At what strain along [010] under uniaxial stress does the band gap of SiGe2SnO8 (Pm) reach 1.842 eV, within 0.020 eV? Calculations with PBEsol in GPAW answer this question. The settings open to calculation are -4.5, -3, -1.5 and 0 %.

At 0 %, the calculation yields 1.725 eV. The opening run sat at one end of the range of settings. Its value is too low. This leaves only the settings on one side. The search continues with −1.5 %, which yields 1.839 eV. The tolerance is satisfied. The search therefore ends.